We ask at which thickness of a film with (100) faces the work function of WO2 (rutile) reaches 6.062 eV, within 0.020 eV, and answer this with calculations using PBE in Quantum ESPRESSO. Runs are available at 5, 7.5, 10 and 12.5 Å and at no other settings.

A first run at 12.5 Å returns 5.909 eV. With the first run at the edge of the range and its value too low, every remaining candidate lies on one side. The search turns to 10 Å and obtains 5.916 eV. We continue in the same direction to 7.5 Å, since the last step did not go far enough. It gives 6.062 eV. This meets the target of 6.062 eV within the tolerance, so no further runs are needed.